Matching a required elastic constant C12 within a set of crystals of two elements

Aim: among 14 crystals of two elements, find one with an elastic constant C12 of 139 GPa (tolerance 6 GPa). Each candidate is calculated in turn with rSCAN, using VASP 6.6.1. Volume per atom for each candidate, from earlier calculations:

```
candidate    structure  volume per atom (Å³)
InN           wurtzite                 15.58
Si2Ge         I4_1/amd                 20.94
TiPt3       Cu3Au type                 15.10
AlN           wurtzite                 10.34
GaAs       zinc blende                 22.71
TaGe       zinc blende                 24.70
SnC        zinc blende                 16.06
SiGe       zinc blende                 21.42
TiC        zinc blende                 13.10
ZrC        zinc blende                 16.42
SnO2            rutile                 12.03
BaTe         rock salt                 44.50
ZrN          rock salt                 12.02
MgO          rock salt                  9.17
```

Within crystals of two elements, earlier results suggest that a larger volume per atom mostly means a lower elastic constant C12. Candidates picked with that in mind. The first crystal calculated is GaAs, giving 51 GPa. Going to a smaller volume per atom because the value is too low: AlN, volume per atom 10.34 Å³, result 141 GPa. This meets the target. Crystal AlN, result 141 GPa, total two runs.